Finding the biaxial strain in the (100) plane that gives SrAl4 (I4/mmm) a chosen maximum zone-centre phonon frequency without LO shift

The biaxial strain in the (100) plane is varied until the maximum zone-centre phonon frequency without LO shift of SrAl4 (I4/mmm), calculated with PET-MAD-S 1.6 in UPET, lies within 2.00 cm⁻¹ of 343.22 cm⁻¹. The choice is limited to -0.8, 0, +0.8 and +1.6 %, since runs are possible only there.

The first run, at 0 %, gives 356.07 cm⁻¹.

The result lies above the target, and one run cannot tell which way to move. Trying +0.8 % gives 347.93 cm⁻¹.

The last two runs, joined by a straight line, point to about +1.26 %. At +1.6 %, the nearest available setting, the value is 339.36 cm⁻¹.

The neighbouring settings +0.8 % and +1.6 % bracket the target of 343.22 cm⁻¹, but neither result lies within the tolerance. The closest is +1.6 %, with 339.36 cm⁻¹. A straight line between the two results reaches the target at about +1.24 %.

Below, each run appears in the order in which it was made.

| strain (%) | max. phonon at Γ, no LO shift (cm⁻¹) |
|---|---|
| 0 | 356.07 |
| 0.8 | 347.93 |
| 1.6 | 339.36 |